This search covers 8 sheets that contain iodine. The aim is a density of states near the Fermi level of 0.27 states/eV per atom, within 0.01 states/eV per atom, calculated with LDA in SIESTA, one crystal after another.

Below, the table gives each candidate with its mean nearest-neighbour distance from earlier calculations.

```
candidate,form,mean nearest-neighbour distance (Å)
YCI,2 layers,2.2341
WIN,single layer,2.3009
Y2C2IBr,2 layers,2.1954
FeI2,single layer,2.7551
ScPd5I2,2 layers,2.7130
TaInPI,single layer,2.5855
NbWI2N2,2 layers,2.2961
CrPI,"parallel, P over a hollow",2.4647
```

For sheets that contain iodine, earlier results link a larger mean nearest-neighbour distance to a higher density of states near the Fermi level in most cases. That guides which candidate comes next.

First candidate: CrPI. Its density of states near the Fermi level comes out at 0.57 states/eV per atom. That is too high, so we move to a crystal with a smaller mean nearest-neighbour distance: YCI, at 2.2341 Å. It gives 0.28 states/eV per atom. That settles it. This crystal is the one sought, found after two runs.